Which biaxial strain in the (001) plane yields the wanted minimum direct gap for Zr3HfO8 (Amm2)

The minimum direct gap of Zr3HfO8 (Amm2) should come to 4.321 eV, within 0.020 eV. The biaxial strain in the (001) plane that achieves this is sought with PBE in CP2K. At -0.75, 0, +0.75 and +1.5 % a run is possible, and at no other setting.

The first run, at +0.75 %, gives 4.183 eV.

That is too low. One run cannot show which way to go, so a second one follows at +1.5 %. It gives 4.023 eV.

By a linear estimate, the target lies near +0.10 %. The next run uses the nearest setting, 0 %, and returns 4.276 eV.

Going the same way, the search continues at -0.75 %. Result: 4.327 eV.

That is within the tolerance of the target, so the search ends.

For exactly 4.321 eV, interpolation between runs gives about -0.662 %.